In this example we ask which of 12 crystals that contain oxygen has a volume per atom of 11.78 Å³, within 0.50 Å³. The volume per atom is calculated for one candidate at a time, using PBE in the unnamed plane-wave code. We already know the mean atomic mass of all candidates. It is listed below.

```
candidate         structure  mean atomic mass (u)
HfO3                  Fm-3m                  56.6
SiO2                   I4/m                  20.0
PbO               rock salt                 111.6
In3O                 P6/mmm                  90.1
HfIn4SiO6                Cm                  63.5
CuO                    Cccm                  39.8
InO2                  F-43m                  48.9
Lu2Si2O              P4/mmm                  84.4
SiO2                  Pn-3m                  20.0
SrGeO3     cubic perovskite                  41.6
SrO                 WC type                  51.8
InSbO2               P6/mmm                  67.1
```

Within crystals that contain oxygen, earlier results show that the volume per atom is mostly larger when the mean atomic mass is higher. This observation guides the choice that follows.

Our starting candidate is CuO, whose volume per atom is found to be 11.19 Å³. This is too low, so we next choose a crystal with a higher mean atomic mass: SrGeO3, whose mean atomic mass is 41.6 u. It gives 11.46 Å³. This is the crystal we were looking for, and the search ends here after two runs.